The task is to find a crystal with a maximum atomic spin moment of 1.780 μB among 16 crystals that contain palladium. A result within 0.100 μB counts. We run PBE in FLEUR, one candidate at a time.

The table below lists the density of states near the Fermi level for each candidate. These values come from earlier calculations.

```json
[
  {"candidate": "Mn2CoPd", "structure": "P4/mmm", "DOS within 0.2 eV of the Fermi level (states/eV per atom)": 0.468},
  {"candidate": "Fe5Co2Ni2Pd", "structure": "P4/mmm", "DOS within 0.2 eV of the Fermi level (states/eV per atom)": 1.145},
  {"candidate": "MnFePd6", "structure": "Fm-3m", "DOS within 0.2 eV of the Fermi level (states/eV per atom)": 0.813},
  {"candidate": "CoPdRu2Si2", "structure": "P-6m2", "DOS within 0.2 eV of the Fermi level (states/eV per atom)": 1.065},
  {"candidate": "Mn2Co3Pd3", "structure": "P-4m2", "DOS within 0.2 eV of the Fermi level (states/eV per atom)": 1.092},
  {"candidate": "MnFeNi3Pd3", "structure": "P4mm", "DOS within 0.2 eV of the Fermi level (states/eV per atom)": 0.693},
  {"candidate": "Fe3Pd", "structure": "Cu3Au type", "DOS within 0.2 eV of the Fermi level (states/eV per atom)": 1.103},
  {"candidate": "Ni6Pd", "structure": "R-3", "DOS within 0.2 eV of the Fermi level (states/eV per atom)": 1.686},
  {"candidate": "Ni2PdPt", "structure": "P4/mmm", "DOS within 0.2 eV of the Fermi level (states/eV per atom)": 1.517},
  {"candidate": "CoNi2Pd", "structure": "C2/m", "DOS within 0.2 eV of the Fermi level (states/eV per atom)": 1.251},
  {"candidate": "CoPd2Pt", "structure": "Cm", "DOS within 0.2 eV of the Fermi level (states/eV per atom)": 1.121},
  {"candidate": "Ni3Pd", "structure": "Pmmn", "DOS within 0.2 eV of the Fermi level (states/eV per atom)": 2.036},
  {"candidate": "InCoAgPd", "structure": "P3m1", "DOS within 0.2 eV of the Fermi level (states/eV per atom)": 0.856},
  {"candidate": "Fe4Co3Pd", "structure": "Cmmm", "DOS within 0.2 eV of the Fermi level (states/eV per atom)": 0.973},
  {"candidate": "FeNiPdIr", "structure": "Pmmm", "DOS within 0.2 eV of the Fermi level (states/eV per atom)": 0.936},
  {"candidate": "Co2Pd", "structure": "I4/mmm", "DOS within 0.2 eV of the Fermi level (states/eV per atom)": 0.898}
]
```

We can use a trend seen in crystals that contain palladium. Those with a higher density of states near the Fermi level mostly have a smaller maximum atomic spin moment.

The first candidate is CoPd2Pt. Its maximum atomic spin moment comes out at 2.128 μB. Above the target, so the next candidate should have a higher density of states near the Fermi level. CoNi2Pd, at 1.251 states/eV per atom, gives 1.878 μB. This crystal is the one we were looking for.